I searched 16 crystals of space group Pmm2 that contain nitrogen for a density of 10.3 g/cm³ within 0.3 g/cm³. The density of each candidate was computed individually with PBE in VASP 6.6.1. For all candidates the mean atomic mass is known beforehand, as shown here.

```
candidate	mean atomic mass (u)
Ti2V2CN3	31
AlBSbN	43
TiV2WN4	49
TaWMo2N4	77
AlIn5N6	57
AlGaAsN	46
YScGaInN4	47
TiNbCN	42
Nb4C3N	53
Ti2Mo2CN3	43
YSc6GaN8	34
Al2Ga2PN3	33
ZrHf2TiN4	69
RuWCN	78
ZrHf2MoN4	75
Al3BAs2N2	34
```

The choice was guided by earlier results for crystals of space group Pmm2 that contain nitrogen, in which a higher mean atomic mass mostly came with a higher density.

A first calculation for AlIn5N6 gave 6.3 g/cm³. With the result too low, a higher mean atomic mass was called for, and RuWCN (78 u) came next, giving 12.6 g/cm³. From the last two results, a linear estimate pointed to a mean atomic mass of about 70 u. Among the remaining candidates, ZrHf2TiN4 was closest, with 69 u, and its result was 10.1 g/cm³. Its value matches the target of 10.3 g/cm³ within the tolerance, so this is the crystal I was looking for.